# Selecting among crystals that contain nitrogen a crystal with a chosen band gap

In this example we ask which of 11 crystals that contain nitrogen has a band gap of 2.1 eV, within 0.1 eV. The band gap is calculated for one candidate at a time, using AM05 in SIESTA. All structures had been relaxed beforehand, using PBEsol.

The following table lists the known mean atomic mass of each crystal.

| candidate | structure | mean atomic mass (u) |
|---|---|---|
| Zr2Hf3N5 | I4/mmm | 78.8 |
| TaN | P-62m | 97.5 |
| GaAl3N4 | P3m1 | 25.8 |
| Si3Pb3N8 | R3 | 58.4 |
| Si5GeN8 | Pm | 23.2 |
| HfMo2CN2 | I4/mmm | 68.4 |
| AlGa3InN5 | P2/m | 42.1 |
| TaNO | P2_1/c | 70.3 |
| ScAl6GaN8 | C2/m | 24.3 |
| ScAl2GaN4 | Cm | 28.1 |
| Si2GeN4 | P2_1/m | 26.4 |

To choose among the candidates, we can draw on earlier results for crystals that contain nitrogen. In these, crystals with a higher mean atomic mass mostly have a smaller band gap.

A first calculation is made for HfMo2CN2. The result is 0.0 eV. Since the value is too low, the next candidate should have a lower mean atomic mass. We take ScAl2GaN4 (28.1 u) and find 3.1 eV. Assuming a straight line through the two most recent points, the target should correspond to a mean atomic mass of about 41.1 u. We therefore calculate AlGa3InN5, whose mean atomic mass of 42.1 u is closest, and obtain 0.6 eV. After three runs, the search can be brought to a close. The results so far, read together with the guiding rule, place the mean atomic mass of the wanted crystal between 28.1 u and 42.1 u. None of the candidates not yet tried lies in this interval. The nearest value obtained was that of ScAl2GaN4, at 3.1 eV.